Finding a crystal with the wanted effective hole mass among crystals that contain zinc

Among 11 crystals that contain zinc, we look for an effective hole mass of 1.1 mₑ, within 0.1 mₑ. One candidate at a time, PBE calculations in Quantum ESPRESSO give the effective hole mass. Earlier calculations give the band gap for every candidate, as the following table shows.

```json
[
  {"candidate": "ZnCd3Te2Se2", "structure": "Cm", "band gap (eV)": 0.4},
  {"candidate": "MgZnCd2Te4", "structure": "I-4", "band gap (eV)": 1.1},
  {"candidate": "Zn3P2O8", "structure": "C2/c", "band gap (eV)": 3.5},
  {"candidate": "MgZn2CdTe4", "structure": "Pm", "band gap (eV)": 1.2},
  {"candidate": "Zn5SeS4", "structure": "R3m", "band gap (eV)": 1.5},
  {"candidate": "ZnCdTe2", "structure": "P-4m2", "band gap (eV)": 0.7},
  {"candidate": "ZnCd4HgS6", "structure": "Cm", "band gap (eV)": 0.8},
  {"candidate": "Zn5Te2S3", "structure": "I-4m2", "band gap (eV)": 1.0},
  {"candidate": "Zn2CdTeS2", "structure": "Imm2", "band gap (eV)": 0.5},
  {"candidate": "Zn3Cd4Te7", "structure": "Imm2", "band gap (eV)": 0.7},
  {"candidate": "Mg2ZnO3", "structure": "P-3m1", "band gap (eV)": 3.0}
]
```

Earlier results for crystals that contain zinc show that those with a larger band gap mostly have a larger effective hole mass. We use this to guide the choice.

The first candidate is Zn5SeS4, and its effective hole mass comes out as 0.4 mₑ.

The value falls short, and Mg2ZnO3 (band gap 3.0 eV, which is larger) comes next, giving 1.1 mₑ.

This crystal meets the target of 1.1 mₑ, so the search ends after two runs.